Selection by formation energy among crystals that contain niobium

Among 10 crystals that contain niobium, the one with a formation energy of -2.314 eV/atom, within 0.100 eV/atom, is sought. Candidates are calculated one after another with PBE, using CP2K 2026.2. Values of mean nearest-neighbour distance from earlier calculations are available for all candidates and are given below.

```
candidate   structure  mean nearest-neighbour distance (Å)
Nb2Pb2O7        Fd-3m                               2.1132
Nb2MoCN2        P-6m2                               2.2019
HfNb2MoN4        Pmm2                               2.2044
Nb3C2        P6_3/mmc                               2.1845
NbSi5Ge3C3       P3m1                               2.1762
ZrNb3O8          Cmmm                               2.0554
NbMo3N4         P-6m2                               2.1957
Li2NbVO6         Amm2                               1.8352
NbRu        CsCl type                               2.7472
TaNbBi2            Cm                               2.9005
```

Previous results for crystals that contain niobium show mean nearest-neighbour distance and formation energy rising together in most cases, those with a larger mean nearest-neighbour distance having a higher formation energy. This was used to direct the search.

For the first candidate, Nb3C2, the formation energy comes out as -0.392 eV/atom. The result lies above the target, so Li2NbVO6, whose mean nearest-neighbour distance is smaller at 1.8352 Å, is calculated next. It yields -2.340 eV/atom. This crystal is therefore the one sought.